**The biaxial strain in the (0001) plane at which Zn2NCl (R3m) reaches a given density**

To find the biaxial strain in the (0001) plane at which Zn2NCl (R3m) has a density of 4.310 g/cm³ (within 0.010 g/cm³), calculations were run with PBE+D3 using CP2K. Calculations exist at -2, -1, 0, +1 and +2 %. Settings in between were not run.

The search starts at 0 %, where the result is 4.426 g/cm³. The current value is too high, and stretching a crystal usually lowers its density. The search therefore moves to +1 %, which gives 4.367 g/cm³. Drawing a straight line through the last two results puts the target near +2.0 %. The closest setting that can be used is +2 %, and it gives 4.307 g/cm³. Since this falls within the tolerance, the search is complete.